We determine the biaxial strain in the (001) plane for which the strain normal to the plane of CdF2 (rutile) equals −1.094 % within 0.200 %, and we do so by running PBE calculations in SIESTA. For this question, the available settings are -2.4, -1.2, +1.2 and +2.4 %, and we cannot compute any values in between.

At −2.4 %, our first run yields 2.515 %. The current value is too high, and a crystal that is stretched in a plane usually gets thinner across it. The next setting is therefore −1.2 %. It returns 1.229 %. A linear estimate from the last two points puts the target at about +1.0 %. The closest setting available is +1.2 %, and it yields −1.029 %. Since the value is within the tolerance, the search ends.